Among 14 crystals that contain nitrogen, the one with a minimum direct gap of 2.896 eV, within 0.100 eV, is sought. The minimum direct gap is calculated for one candidate at a time with r2SCAN+rVV10 in VASP. Structural relaxation was carried out with PBEsol before the calculations reported here.

The mean atomic mass of each candidate is already known and is listed in the following table.

```
candidate,mean atomic mass (u)
SiGeSn2N4 (Pmc2_1),49.27
ScInN2 (I4_1/amd),46.95
YSc3GaN5 (R3m),36.35
Y2ScAlN4 (R3m),38.22
GaN (rock salt),41.87
YGaIn2N4 (I4/mmm),55.54
TaNbN2 (Imm2),75.47
Sr2TaGaN4 (P4mm),60.24
YGaInN3 (Cm),52.58
TaGaPb2N4 (P4mm),90.14
YAlGaN3 (Cm),37.94
HfSiN2O (Cc),50.12
YSc2In2N5 (Cm),47.85
KCSN (Pbcm),24.29
```

Earlier results for crystals that contain nitrogen show that those with a higher mean atomic mass mostly have a smaller minimum direct gap. This was used to guide the choice of candidates.

1. A first calculation is performed for ScInN2 and yields a minimum direct gap of 2.236 eV.
2. With the result below the target, YAlGaN3 is selected next for its lower mean atomic mass of 37.94 u. This yields 2.889 eV.

This crystal is thus the one sought, and no further candidates were calculated. In total, two runs were made.